**Step by step: choosing the share of As replaced by Sb for a wanted volume per atom in Ta5As4 (I4/m)**

We searched for the share of As replaced by Sb at which Ta5As4 (I4/m) had a volume per atom of 18.95 Å³, allowing a deviation of 0.10 Å³. All runs used PBEsol in the unnamed code. We restricted ourselves to 0, 25, 50, 75 and 100 %, because no calculations could be carried out at any other setting.

We started at 25 % and got 18.54 Å³. The result was too low. With only one point we could not know which way to go, so a second run at 75 % followed. It gave 19.79 Å³.

Using a linear estimate from the last two runs, we expected the target at about 41 %. The run at 50 %, the nearest available setting, gave 19.01 Å³. This was within the tolerance, so the search stopped here.